Take 13 crystals that contain iron. We look for a volume per atom of 12.690 Å³, with a tolerance of 0.500 Å³. We calculate one crystal after another with MACE-MPA-0 in MACE 0.3.16. Before any run, we have the mean atomic mass of each candidate. It is listed below.

| candidate | structure | mean atomic mass (u) |
|---|---|---|
| FeNi6Sn | P4/mmm | 65.84 |
| Fe3P2O10 | C2/m | 25.96 |
| Fe2NiPt | P2/m | 91.37 |
| Ga2FeTe4 | P-42m | 100.81 |
| TaFePb2O6 | P4/mmm | 74.72 |
| FeSb3 | Im-3 | 105.28 |
| LaFeNi4 | P-6m2 | 71.59 |
| NbFe3 | Cu3Au type | 65.11 |
| MnFe2NiB4 | Pm | 33.57 |
| Fe2Si5 | P4/mmm | 36.02 |
| ZnFeCo2Ni4 | Pmm2 | 59.23 |
| MnAlFe2 | Heusler | 48.40 |
| TiFe2Sn | Heusler | 69.57 |

Here is a rule of thumb for crystals that contain iron. When the mean atomic mass is higher, the volume per atom is mostly larger, too. Earlier results support this, and we use it to choose.

The first candidate is ZnFeCo2Ni4. Its volume per atom comes out at 11.365 Å³.

That is too low. So we want a crystal whose mean atomic mass is higher. We take NbFe3, with a mean atomic mass of 65.11 u. It gives 12.594 Å³.

This meets 12.690 Å³ within the tolerance. So the search has found its crystal.